# Search over biaxial strain in the (0001) plane for a prescribed volume per atom in In3AsP2 (P3m1)

Target: a volume per atom of 24.7 Å³ (tolerance 0.1 Å³) for In3AsP2 (P3m1), adjusted through the biaxial strain in the (0001) plane. Method: LDA, GPAW. The computed settings are restricted to -2, -1, 0, +1 and +2 %.

The first run, at 0 %, gives 25.4 Å³. Because stretching a crystal usually gives it more volume and the present value is too high, setting -1 % was taken next. It gave 25.0 Å³. Drawing a straight line through the last two points places the target at about -1.8 %. The run at -2 %, the nearest available setting, gives 24.7 Å³. With this result inside the tolerance, the search is complete. It required three runs.